## Search for the biaxial strain in the (10-10) plane at which AlAgO2 (R-3m) reaches a given density

For AlAgO2 (R-3m), the biaxial strain in the (10-10) plane is varied until the density comes to 6.160 g/cm³ within 0.010 g/cm³. Runs use CP2K 2026.2 with PBEsol. Calculations can be run at 0, +0.8, +1.6 and +2.4 % and at no other settings.

The first run, at 0 %, gives 6.231 g/cm³. So far the value is too high. Given that stretching a crystal usually lowers its density, +0.8 % is run next and produces 6.156 g/cm³. This is within the tolerance, so the search ends. Interpolated setting for exactly 6.160 g/cm³: about +0.757 %.